### Finding a target defect formation energy within point defects in crystals that contain cadmium

Using PET-OMAD-S in UPET, we calculate the defect formation energy of 15 point defects in crystals that contain cadmium one by one until a value of 1.9 eV, within 0.1 eV, is found.

The table below lists the maximum shift of a host atom of the candidates, as obtained in earlier calculations.

| candidate | crystal structure | defect | max. shift of a host atom (Å) |
|---|---|---|---|
| Zn3BeCd4Te8 | Pm | Cd vacancy (site 4 of 4), cell of 31 atoms | 0.37 |
| RbCd4As3 | R-3m | Cd-on-As antisite (8-fold site), cell of 32 atoms | 0.07 |
| Ti4AlCdC2 | P-6m2 | Al vacancy, cell of 31 atoms | 0.03 |
| ScCd3 | P6_3/mmc | Sc vacancy, cell of 23 atoms | 0.10 |
| CdTe | wurtzite | H interstitial, cell of 37 atoms | 0.66 |
| CdAg3 | P6_3/mmc | Ag vacancy, cell of 23 atoms | 0.09 |
| Cd5HgSe3S3 | P3m1 | S vacancy (site 3 of 3), cell of 35 atoms | 0.86 |
| Cd3SeS2 | P3m1 | Se vacancy (site 1 of 2), cell of 35 atoms | 0.58 |
| Cd3TeSeS | P3m1 | Ar interstitial, cell of 25 atoms | 0.18 |
| Mg4ZnCdAs4 | P1 | As vacancy (next to 1 Cd, 4 Mg and 2 Zn), cell of 29 atoms | 0.61 |
| Cd4SeS3 | P3m1 | S vacancy (site 3 of 3), cell of 31 atoms | 0.77 |
| Mg3Cd | P6_3/mmc | Cd vacancy, cell of 23 atoms | 0.04 |
| In2CdSnO4 | Pmm2 | In-on-Sn antisite, cell of 32 atoms | 0.07 |
| MgZn2CdS4 | Pm | S vacancy (next to 1 Cd, 2 Mg and 1 Zn), cell of 31 atoms | 0.76 |
| ZnCd3Te4 | P-43m | Te vacancy, cell of 31 atoms | 0.79 |

Earlier results for point defects in crystals that contain cadmium show that those with a larger maximum shift of a host atom mostly have a higher defect formation energy. This tendency guides the choice among the candidates. For the Sc vacancy in ScCd3, the first candidate, the defect formation energy comes out as 0.6 eV. This is too low, so a crystal with a larger maximum shift of a host atom comes next: the Se vacancy in Cd3SeS2, whose maximum shift of a host atom is 0.58 Å. It gives 2.6 eV. From the last two results, a linear estimate suggests a maximum shift of a host atom of about 0.41 Å. We therefore calculate the Cd vacancy in Zn3BeCd4Te8, whose maximum shift of a host atom of 0.37 Å is the closest left, and obtain 1.9 eV. The search thus ends with this crystal, which meets the target within the tolerance.